Here is how I searched 12 crystals of two elements for a Debye temperature of 336.07 K, within 7.00 K. The runs used SevenNet-l3i5 in SevenNet 0.13.0, one candidate at a time.

From earlier calculations, the candidates have the following mean nearest-neighbour distances.

```
candidate   structure  mean nearest-neighbour distance (Å)
ZrCo3      Cu3Au type                               2.6542
SnTe        rock salt                               3.2063
AlRu        CsCl type                               2.6026
NiAs3            Im-3                               2.3901
V3Mo           P4/mmm                               2.6371
ZrO2         I4_1/amd                               2.0965
Nb5Se4           I4/m                               2.6586
CoMo3            Immm                               2.6528
NiB         CsCl type                               2.1492
Ge9Pb            Imm2                               2.5195
GdP         rock salt                               2.8638
SiC          wurtzite                               1.8924
```

The choice follows a trend seen for crystals of two elements: where the mean nearest-neighbour distance is larger, the Debye temperature is mostly lower.

I started with SiC, which gave 940.55 K. That is too high, so I picked a crystal with a larger mean nearest-neighbour distance: GdP, at 2.8638 Å. It gave 298.65 K. A linear estimate from the last two results points to a mean nearest-neighbour distance near 2.8072 Å. The closest remaining candidate is Nb5Se4 (2.6586 Å). The result was 251.05 K. The result for Nb5Se4 moved away from the target, against the rule of thumb. So mean nearest-neighbour distance isn't all that counts. I carried on with the search. Since the value is too low, the search moves to a smaller mean nearest-neighbour distance and takes AlRu (2.6026 Å), which yields 403.45 K. The result was above the target. So I went to a larger mean nearest-neighbour distance and chose ZrCo3 (2.6542 Å). That gave 319.96 K. That falls short. A crystal with a smaller mean nearest-neighbour distance should help, so I ran V3Mo, whose mean nearest-neighbour distance is 2.6371 Å. It gave 339.58 K. V3Mo comes out at 339.58 K, which meets the target. That took six runs.